Using PBE in the unnamed code, we search for the share of Si replaced by Ge at which Si3Sn (R3m) has a volume per atom of 25.03 Å³, to within 0.20 Å³. Calculations are available only at 0, 33.3, 66.7, 83.3 and 100 %.

Starting at 66.7 %, we obtain 25.83 Å³. This is above the target, and a single run does not show which way to move, so a second run is made at 100 %. It gives 27.00 Å³. Drawing a straight line through the last two results gives about 44 % for the target. At 33.3 %, the nearest setting available, the result is 24.90 Å³. The result meets the target of 25.03 Å³ within the tolerance, ending the search after three runs.